This search determines which of 9 films with (100) faces reaches an ionisation energy of 3.733 eV within 0.070 eV. The ionisation energy is obtained with PBEsol in VASP, for one candidate per run. Structural relaxation was performed separately, with PBE.

The band gap of each candidate, known from earlier calculations, is listed below.

```
candidate        crystal structure    film  band gap (eV)
YAl3N4(100)                   C2/m  14.8 Å            1.1
ZrO2(100)                   Pca2_1   5.3 Å            3.7
LiSiNO(100)                 Pca2_1  13.1 Å            3.6
Mg2Ti3O8(100)                 C2/m  14.6 Å            2.6
SrHfO3(100)                 I4/mcm  11.6 Å            3.8
ZrTiO4(100)                   C2/m  15.4 Å            1.9
LiBeAs(100)                 P4/nmm   9.4 Å            1.0
Lu2Si3N4O3(100)            P-42_1m  11.4 Å            1.4
Cd3Te2S(100)                 I-4m2   4.5 Å            1.6
```

The choice is guided by earlier results for films with (100) faces: in these, the ionisation energy is mostly higher where the band gap is larger.

1. The first candidate is LiSiNO(100). Its ionisation energy is 6.014 eV.
2. The value is too high. YAl3N4(100), with its smaller band gap of 1.1 eV, is calculated next and yields 3.726 eV.

The result agrees with the target of 3.733 eV within the tolerance. This crystal is therefore the one sought, found after two runs.